This search finds the strain along [001] under uniaxial stress that brings the median optical transition energy of InAgSe2 (I-42d) to 5.08 eV, with a tolerance of 0.01 eV. All runs were done with r2SCAN (shifted to the G0W0@HSE06 gap) in VASP. Keep in mind that the calculations are available at 0, +0.8, +1.6 and +2.4 % and at no other settings.

Run 1 is at +0.8 % and yields 5.15 eV.

Since the value is too high and one run says nothing about direction, we add a run at +1.6 %, which yields 5.12 eV.

From a linear estimate through the last two points, the target should be reached at roughly +2.67 %. Running at the nearest setting, +2.4 %, gives 5.08 eV.

This run, at +2.4 %, gives 5.08 eV and meets the target. We stop here after three runs.

The runs described above are listed here in the order in which they were carried out.

```json
[
  {"strain (%)": 0.8, "median optical transition energy (eV)": 5.15},
  {"strain (%)": 1.6, "median optical transition energy (eV)": 5.12},
  {"strain (%)": 2.4, "median optical transition energy (eV)": 5.08}
]
```